This search goes through 12 crystals of space group Imm2, calculating the transverse speed of sound of each in turn with MACE-MPA-0 in MACE, until one reaches 1.80 km/s within 0.10 km/s. For guidance, the known mean atomic mass of each candidate appears in the following table.

```
candidate    mean atomic mass (u)
GaIn4Sb5                      114
ZrTiVN3                        39
Ti3Al8Mo                       38
V2SiSnO8                       31
Hf3Ti2Nb2C7                    64
Al3P2N                         26
ZnCd4Te5                      115
Fe3CoB4                        34
HfTaNb2Si8                     64
Mg2Hg3Te5                     129
Al2CoPt                        77
Zn6CuO7                        41
```

The choice is guided by earlier results for crystals of space group Imm2: where the mean atomic mass is higher, the transverse speed of sound is mostly lower.

1. First up: Zn6CuO7, with a transverse speed of sound of 2.49 km/s.
2. Since the result exceeds the target, Hf3Ti2Nb2C7 follows, with a higher mean atomic mass of 64 u, and yields 4.56 km/s.
3. Contrary to the rule of thumb, Hf3Ti2Nb2C7 takes the result away from the target, showing that mean atomic mass is not the whole story. Searching continues. With the value too high, Mg2Hg3Te5 is tried next for its higher mean atomic mass of 129 u. Result: 1.52 km/s.
4. Drawing a straight line through the last two points suggests a mean atomic mass of roughly 123 u, so ZnCd4Te5 (115 u) is next. It gives 1.56 km/s.
5. Since the result falls short of the target, GaIn4Sb5 follows, with a lower mean atomic mass of 114 u, and yields 1.86 km/s.

That matches the target of 1.80 km/s, so this is the crystal the search was looking for. Total: five runs.